For Al2Fe3Mo3C2 (P-4m2), the pressure that brings the maximum atomic spin moment to 1.79 μB within 0.01 μB was sought through calculations with PBE in GPAW. Results can be obtained at 0, 2, 4 and 8 GPa, and at no other settings.

Initially, a value of 1.83 μB was obtained at 0 GPa.

Since the first run, at the outermost setting, gave too high a value, only one direction was left open. Accordingly, 2 GPa was examined next, and 1.79 μB was obtained.

The target of 1.79 μB was thus met within the tolerance, and no further runs were made.